# Data for ZrTiSiGe (Pm): density against pressure

At which pressure does the density of ZrTiSiGe (Pm) reach 6.000 g/cm³, within 0.020 g/cm³? This is determined by calculations with MACE-MPA-0 in MACE. No settings other than 0, 3, 6, 9 and 12 GPa were considered in the calculations.

The value obtained in the first run, at 0 GPa, is 5.890 g/cm³.
The next run used 6 GPa, which gave 6.112 g/cm³. This setting was chosen on the side indicated by physics, since pressure raises the density and the preceding value was too low.
A straight line through the last two runs reaches the target at about 3.0 GPa. The nearest available setting is 3 GPa, which gives 6.006 g/cm³.
The target 6.000 g/cm³ is thereby reached within the tolerance, and no further runs were made.